For Sc2ZnSi (P4/mmm), which pressure gives a lattice parameter c of 6.094 Å? Within 0.005 Å is close enough. Calculations with LDA in SIESTA 5.4.2 will tell. We can only run the calculations at 0, 1.5, 3, 4.5 and 6 GPa.

To begin, we take 0 GPa. This yields 6.161 Å. The result so far is too high. Physics gives a guide here: pressure usually shortens the lattice parameters. Following it, we choose 3 GPa and obtain 6.092 Å.

That lies within the tolerance. The search is complete after two runs. To hit 6.094 Å exactly, one would need about 2.91 GPa, by interpolation between the runs.